To find the biaxial strain in the (100) plane for which the volume per atom of CoPtRuSi6 (Imm2) equals 14.791 Å³ within 0.010 Å³, we run a series of PBE calculations in VASP. Runs can be carried out at -1, -0.5, 0, +0.5 and +1 % but not in between or beyond these settings.

A first calculation at 0 % yields 14.700 Å³. It is well established that stretching a crystal usually gives it more volume. With the current value too low, the sensible next choice is +0.5 %, and it yields 14.751 Å³. A linear estimate from the last two results puts the target near +0.89 %. We therefore run at +1 %, the closest available setting, and obtain 14.793 Å³. That is within the tolerance, so the search stops here.